### Setting the electron affinity of PbSe (single layer) by adjusting the share of Se replaced by S

The electron affinity of PbSe (single layer) depends on the share of Se replaced by S, and the task is to find the setting at which it equals 2.963 eV within 0.010 eV. All calculations use revTPSS in VASP 6.6.1. Only the settings 0, 37.5, 50, 87.5 and 100 % are available for the runs.

Starting at 87.5 %, the calculation returns 2.743 eV.

With the value below the target and only one run available, it is not clear in which direction to proceed, so the setting is tried at 100 % as well. This gives 2.691 eV.

A straight line through the last two results reaches the target at about 35 %. The nearest available setting is 37.5 %, which gives 2.963 eV.

This is close enough to the target to end the search, which took three runs in total.